### Finding the pressure that gives K3Sb (P6_3/mmc) a desired minimum direct gap

The aim here is to find the pressure at which K3Sb (P6_3/mmc) has a minimum direct gap of 0.82 eV to within 0.02 eV. We address this with r2SCAN in VASP. Runs are available at 0, 1.5, 3 and 4.5 GPa and at no other settings.

Beginning at 1.5 GPa, we find 0.99 eV. This is too high. We needed a second point to see which direction helps and chose 3 GPa, which gives 1.11 eV. A straight line through the last two runs reaches the target at about −0.6 GPa. The nearest available setting is 0 GPa, which gives 0.82 eV. The result falls within the tolerance, so this setting is the one we keep.